This example shows how to search for the pressure that brings the mean nearest-neighbour distance of AlAgSe2 (I-42d) to 2.4515 Å, within 0.0030 Å. Each run is a PBE calculation in GPAW. You cannot pick any setting you like, though. A run can be carried out at 0, 1.5, 3 and 6 GPa only.

Starting at 6 GPa, we obtain 2.4201 Å.

At the moment the value is too low. It helps to recall that pressure usually brings the atoms closer together. Following this, we choose 3 GPa, and the result is 2.4507 Å.

This is within the tolerance, so the search ends here.